We search 8 crystals that contain tungsten for a Debye temperature of 556.49 K, within 10.00 K, with one PBEsol calculation in VASP 6.6.1 per candidate.

The known mean atomic mass of the candidates is as follows:

```
candidate	mean atomic mass (u)
W3SnO8 (Immm)	66.52
VWSi4 (Cmmm)	57.85
Nb2WCN2 (Amm2)	68.28
TaW3 (P4_2/mmc)	183.12
MgPt2W (P4/mmm)	149.58
WSn2 (P6_222)	140.42
HfW5N6 (P-6m2)	98.48
HfTiW2O8 (Cmmm)	60.17
```

The choice uses the trend found earlier for crystals that contain tungsten: a higher mean atomic mass mostly comes with a lower Debye temperature.

1. First, MgPt2W is calculated, giving 344.99 K.
2. Since the result is too low, we turn to a lower mean atomic mass and take Nb2WCN2 (68.28 u). It gives 715.54 K.
3. A straight line through the last two results puts the target at a mean atomic mass of about 103.18 u. Of those left, HfW5N6 (98.48 u) comes nearest and gives 453.95 K.

After three runs, the search (target: 556.49 K) ended without a match. The results and the guiding rule point to a mean atomic mass between 68.28 u and 98.48 u, yet no remaining candidate lies in that interval. The closest result was 453.95 K, for HfW5N6.